So here's the problem: of 9 crystals of space group P2/m that contain phosphorus, which one has a bulk modulus of 107.03 GPa, to within 4.00 GPa? We'll compute the bulk modulus one candidate at a time, with PET-OMAD-S in UPET. Each candidate's mean nearest-neighbour distance is already known from earlier calculations, and the table shows them.

```
candidate,mean nearest-neighbour distance (Å)
SnPbPCl,2.87
TaAsP,2.52
Nb2PNO,2.16
Sc4Sb2AsP,2.72
Y4Sb2AsP,2.90
Lu4Sb2AsP,2.82
Ti4Sb2AsP,2.53
InAgPBr,2.66
Sn2Pb2P2BrCl,2.89
```

The choice is guided by earlier results for crystals of space group P2/m that contain phosphorus, in which a larger mean nearest-neighbour distance mostly came with a lower bulk modulus.

We start with Sc4Sb2AsP, and its bulk modulus comes out at 81.94 GPa.

The result is below the target, so we pick a crystal with a smaller mean nearest-neighbour distance, namely Ti4Sb2AsP at 2.53 Å, and get 109.64 GPa.

So this crystal is the match, and the search ends after two runs.